For Mg3AsP (Cmme), the task is to tune the strain along [001] under uniaxial stress until the minimum direct gap is 0.676 eV, within 0.006 eV. Each setting is calculated with revPBE in GPAW. The crystal structures were relaxed beforehand with PBEsol, a different method from the one used for these values. The available settings are -2.4, -1.2, 0, +1.2 and +2.4 %, and any answer must come from this list.

At 0 %, the starting point, the result is 0.711 eV. The value is above the target. With only one point we cannot yet see the direction, so the next run was at +2.4 %, giving 0.648 eV. A linear estimate from the two most recent runs gives about +1.3 %. The nearest available setting is +1.2 %, which yields 0.679 eV. That meets the target of 0.676 eV within the tolerance, which ends the search after three runs.